# The band gap of crystals that contain zinc: locating a match

The task: find, among 9 crystals that contain zinc, a crystal whose band gap equals 2.48 eV to within 0.10 eV. PBEsol calculations in Quantum ESPRESSO handle one candidate at a time.

For each candidate, the table gives the formation energy known from earlier calculations.

| candidate | structure | formation energy (eV/atom) |
|---|---|---|
| Mg2ZnO3 | C2/m | -2.32 |
| MgZnNi | Imma | -0.26 |
| ZnHg2PbTe4 | Aem2 | -0.14 |
| ZnAl2Ga2CdO8 | Imm2 | -2.18 |
| MgZnGe2O6 | C2/c | -1.92 |
| MgZnW2O6 | R3 | -1.90 |
| HfZnCd | Imma | -0.04 |
| Zn4TeSeS2 | Pmm2 | -0.64 |
| Zn4TeSe3 | P-43m | -0.58 |

Among crystals that contain zinc, a higher formation energy mostly goes with a smaller band gap, according to earlier results. This guides our choice of candidates. The search begins with Zn4TeSe3 and obtains 0.99 eV. The result falls short of the target. Next comes MgZnW2O6, whose formation energy is lower at -1.90 eV/atom, and it yields 0.00 eV. Contrary to the rule, MgZnW2O6 lands further from the target, so other factors besides the formation energy matter. We continue. Since the value is too low, we choose Mg2ZnO3, with a lower formation energy of -2.32 eV/atom, and obtain 2.74 eV. A straight line through the last two results places the target at a formation energy of about -2.28 eV/atom. Among the remaining candidates, ZnAl2Ga2CdO8 comes nearest, with -2.18 eV/atom, and gives 2.53 eV. With this the target 2.48 eV is reached, and this crystal is our answer. The search uses four runs.